The aim here is to find the thickness of a film with (110) faces at which ZnTe (zinc blende) attains an ionisation energy of 5.21 eV, to within 0.01 eV. The answer comes from calculations with WC, run in GPAW 26.7.0. The crystal structures used here had previously been relaxed with PBE. Within this study, a crystal can be computed at 4.4, 6.5, 8.7 and 10.9 Å only.

The first run, at 6.5 Å, gives 5.29 eV.

The value exceeds the target. Since one point alone gives no direction, a further run follows at 10.9 Å, yielding 5.21 eV. With this result inside the tolerance, the search is complete after two runs.